At which biaxial strain in the (0001) plane does the Fermi velocity of RhTe2 (CdI2 type) come to 6.44 ×10⁵ m/s, within 0.02 ×10⁵ m/s? Runs with PBE+rVV10L in VASP 6.6.1 were made to find out. The set of settings was fixed in advance at -2.4, -1.2, 0, +1.2 and +2.4 %, so runs could be made at these values only.

At -1.2 %, the first run gave 6.30 ×10⁵ m/s.
Too low so far. One run alone could not show the direction, and a second was made at 0 %, with 6.22 ×10⁵ m/s.
The last two runs, joined by a straight line, met the target near -3.3 %. The next run used -2.4 %, as near as was available, and gave 6.44 ×10⁵ m/s.
The result fell within the tolerance, and no further runs were needed.